The pressure that gives HgSnTeSe (Ima2) a chosen volume per atom

The task is to find a pressure for HgSnTeSe (Ima2). At that pressure, the volume per atom should be 28.7 Å³, within 0.4 Å³. Calculations with PET-MAD-S 1.6 in UPET answer this. The settings at which a calculation may be performed are restricted to 0, 1.5, 3 and 6 GPa.

Start at 0 GPa. The result is 29.8 Å³. So far the result was too high. It is known that pressure lowers the volume per atom. That pointed to 1.5 GPa as the next setting. The run gave 27.9 Å³. The search ends without a match. 0 GPa and 1.5 GPa are neighbouring settings. Their results bracket 28.7 Å³. Both miss the tolerance. 1.5 GPa comes closest, with 27.9 Å³. Linear interpolation puts the target at about 0.9 GPa.